# Identification of a crystal with a specified minimum direct gap among crystals of four elements

The aim is to identify, among 9 crystals of four elements, one with a minimum direct gap of 1.885 eV within 0.100 eV. The candidates are calculated one after the other with HSEsol in VASP 6.6.1. All calculations were performed on structures that had been relaxed with PBEsol beforehand.

The following table gives the mean atomic mass of the candidates, which is available before any calculation is made.

| candidate | mean atomic mass (u) |
|---|---|
| Zn4TeSe2S (Pm) | 72.39 |
| VPb2AsO6 (Amm2) | 63.63 |
| Ba2ZrTiO6 (Fm-3m) | 50.97 |
| Li2NbSbO6 (R3) | 32.45 |
| Al3In2As2P3 (R3m) | 55.34 |
| AlGaInP3 (P3m1) | 50.74 |
| CaLi2GeO4 (I-42m) | 23.82 |
| ZnAg2SnTe4 (I-42m) | 113.78 |
| AlGaInAs3 (Imm2) | 72.72 |

Earlier results for crystals of four elements show that those with a higher mean atomic mass mostly have a smaller minimum direct gap. This is used to guide the choice of candidates. The first candidate is ZnAg2SnTe4, for which a minimum direct gap of 0.272 eV is obtained. The value is too low. The next candidate is therefore AlGaInAs3, whose mean atomic mass is lower, at 72.72 u, and for which 1.242 eV is obtained. A straight line through the last two results places the target at a mean atomic mass of about 45.50 u. Of the candidates left, AlGaInP3 comes nearest, with 50.74 u, and it gives 1.950 eV. The result lies within the tolerance of the target, so this is the crystal that was looked for, and the search is concluded after three runs.